**Screening crystals of four elements for a target maximum zone-centre phonon frequency without LO shift**

This search looks for a maximum zone-centre phonon frequency without LO shift of 390.46 cm⁻¹, within 20.00 cm⁻¹, among 13 crystals of four elements. Each candidate is calculated in turn, using vdW-DF-cx in SIESTA 5.4.2.

The table lists the volume per atom of each candidate from earlier calculations.

```json
[
  {"candidate": "LaBiS2O", "structure": "P4/nmm", "volume per atom (Å³)": 22.7},
  {"candidate": "GaIn3Sb2As2", "structure": "R3m", "volume per atom (Å³)": 30.8},
  {"candidate": "GeSb2Te3Se", "structure": "R3m", "volume per atom (Å³)": 30.1},
  {"candidate": "AlAgSeS", "structure": "I2_12_12_1", "volume per atom (Å³)": 22.9},
  {"candidate": "AlAgPCl", "structure": "R3m", "volume per atom (Å³)": 19.4},
  {"candidate": "GaInSbAs", "structure": "R3m", "volume per atom (Å³)": 29.3},
  {"candidate": "KAl2TlCl8", "structure": "Cmmm", "volume per atom (Å³)": 25.5},
  {"candidate": "Ga3InTe2Se2", "structure": "P3m1", "volume per atom (Å³)": 28.9},
  {"candidate": "KNaAl2Te4", "structure": "I422", "volume per atom (Å³)": 30.4},
  {"candidate": "ScAlIn2N4", "structure": "Cmmm", "volume per atom (Å³)": 11.5},
  {"candidate": "LiYAgP2", "structure": "Pmmm", "volume per atom (Å³)": 17.2},
  {"candidate": "Cd2HgSeS2", "structure": "P3m1", "volume per atom (Å³)": 26.9},
  {"candidate": "KLaSn2O6", "structure": "P4/mmm", "volume per atom (Å³)": 13.8}
]
```

Among crystals of four elements, a larger volume per atom mostly goes with a lower maximum zone-centre phonon frequency without LO shift. Earlier results show this, and the search uses it.

First candidate: GaInSbAs. Result: 239.14 cm⁻¹.

Below the target, so we move to a smaller volume per atom. AlAgSeS has 22.9 Å³ and gives 430.59 cm⁻¹.

The last two results give a linear estimate: a volume per atom of about 24.2 Å³. Of the candidates left, KAl2TlCl8 is closest, at 25.5 Å³. It gives 397.82 cm⁻¹.

This is the one that was looked for. The search stops after three runs.